### Screening crystals of three elements by band gap

Among 13 crystals of three elements, we seek one whose band gap is 1.019 eV within 0.200 eV, calculating candidates one by one with HSE06@PBE in GPAW 26.7.0. Before these calculations, the structures were relaxed using PBEsol.

The candidates, together with their mean atomic mass, already known, are set out below.

```json
[
  {"candidate": "YAlO3", "structure": "I4/mcm", "mean atomic mass (u)": 32.8},
  {"candidate": "AlGa5Sb6", "structure": "R3", "mean atomic mass (u)": 92.2},
  {"candidate": "Ba2SO", "structure": "P4/mmm", "mean atomic mass (u)": 80.7},
  {"candidate": "Zn2SeS", "structure": "Pmn2_1", "mean atomic mass (u)": 60.4},
  {"candidate": "Sn2OF5", "structure": "C2/m", "mean atomic mass (u)": 43.6},
  {"candidate": "RbTlO", "structure": "P4/nmm", "mean atomic mass (u)": 101.9},
  {"candidate": "AgSbO2", "structure": "C2/m", "mean atomic mass (u)": 65.4},
  {"candidate": "YGaO3", "structure": "I4/mcm", "mean atomic mass (u)": 41.3},
  {"candidate": "SrMg2Sb2", "structure": "P-3m1", "mean atomic mass (u)": 76.0},
  {"candidate": "SnTeO4", "structure": "Pnma", "mean atomic mass (u)": 51.7},
  {"candidate": "SiSn3O8", "structure": "P2", "mean atomic mass (u)": 42.7},
  {"candidate": "Sr2TeO5", "structure": "C2/c", "mean atomic mass (u)": 47.9},
  {"candidate": "K3LiI4", "structure": "Pm-3m", "mean atomic mass (u)": 79.0}
]
```

The choice is guided by earlier results for crystals of three elements, in which the band gap is mostly smaller where the mean atomic mass is higher.

1. The calculation for SrMg2Sb2, the first candidate, yields 1.475 eV.
2. Being too high, the result points towards a higher mean atomic mass. The choice falls on Ba2SO (80.7 u), which gives 2.938 eV.
3. Against expectation, Ba2SO lies further from the target than before, which shows that the mean atomic mass alone does not decide the outcome. We proceed with the search. The next candidate, RbTlO, has a higher mean atomic mass, namely 101.9 u, since the last result was too high. Its value is 1.148 eV.

As the value lies within the tolerance of the target, this crystal is the one sought, found after three runs.